Selection from crystals of three elements by minimum direct gap

Which of 17 crystals of three elements has a minimum direct gap of 0.93 eV, within 0.10 eV? We calculate the minimum direct gap one candidate at a time with r2SCAN in the unnamed plane-wave code.

Previous calculations provide the following values of formation energy for the candidates:

| candidate | formation energy (eV/atom) |
|---|---|
| HfSiS4 (I4_1/amd) | -1.1789 |
| ScBN2 (P3m1) | -0.8820 |
| LuGa3O6 (R3) | -2.4634 |
| Ga2InP3 (Imm2) | -0.4603 |
| Ga3AlAs4 (P3m1) | -0.4901 |
| MgGeS3 (R-3) | -0.7716 |
| InBP2 (P-4m2) | -0.0227 |
| ZnTe2O5 (Pbcn) | -1.2118 |
| LuTaO4 (P-4m2) | -3.3311 |
| Si3Ge4Sn (R3m) | 0.0660 |
| Sb2SeO2 (I4/mmm) | -0.8712 |
| TlAgTe (Pnma) | -0.2621 |
| HfSi2O6 (C222) | -3.1493 |
| VAgS3 (R3c) | -0.5213 |
| YTaO4 (P2_1) | -3.4814 |
| Ba2Cu2O3 (C2/m) | -1.8356 |
| AlIn3Sb4 (P-43m) | -0.2450 |

Among crystals of three elements, previous calculations indicate that those with a higher formation energy tend to have a smaller minimum direct gap. The search uses this trend.

First, MgGeS3 is calculated, yielding 1.44 eV.

The value is too high. Next comes Ga2InP3, with a higher formation energy of -0.4603 eV/atom, giving 1.70 eV.

Against expectation, the value for Ga2InP3 moved away from the target, showing that formation energy is not all that counts. Since the value lies above the target, we choose Si3Ge4Sn, a crystal with a higher formation energy (0.0660 eV/atom). It returns 0.17 eV.

A straight line through the last two results puts the target at a formation energy of about -0.1954 eV/atom. Of the remaining candidates, AlIn3Sb4 comes nearest (-0.2450 eV/atom) and gives 0.52 eV.

This is too low, so a crystal with a lower formation energy follows: TlAgTe, with -0.2621 eV/atom. It gives 0.98 eV.

This is the crystal sought, and the search ends after five runs.